Effective electron mass among crystals that contain silicon

To find which of 11 crystals that contain silicon came to an effective electron mass of 0.487 mₑ, within 0.030 mₑ, candidates were calculated singly in VASP 6.6.1 with PBEsol.

The following table lists the band gap of every candidate, as obtained in earlier calculations.

| candidate | structure | band gap (eV) |
|---|---|---|
| Si3N4 | P6_3/m | 4.2 |
| TiSi2GeO8 | Pm | 1.3 |
| HfSiGePbO8 | Imm2 | 0.7 |
| Si2SnPbO8 | Cmmm | 0.9 |
| ZnGa2SiAs4 | I-42m | 0.8 |
| Hf3SiO8 | I-42m | 4.5 |
| Si9Ge2PbC12 | P3m1 | 1.5 |
| Si3SnO8 | C2 | 3.5 |
| HfSiGe4N8 | C2/m | 1.0 |
| Al2SiO5 | P-1 | 5.5 |
| SiGeSn2N4 | Cm | 0.6 |

In earlier results for crystals that contain silicon, those with a larger band gap tended to have a larger effective electron mass. Candidates were chosen with this in mind.

The calculation for SiGeSn2N4, the starting candidate, gave 0.288 mₑ. Too low. The search moved to a larger band gap and chose Si9Ge2PbC12, at 1.5 eV, which gave 0.462 mₑ. This crystal matched the target of 0.487 mₑ, and the search was ended after two runs.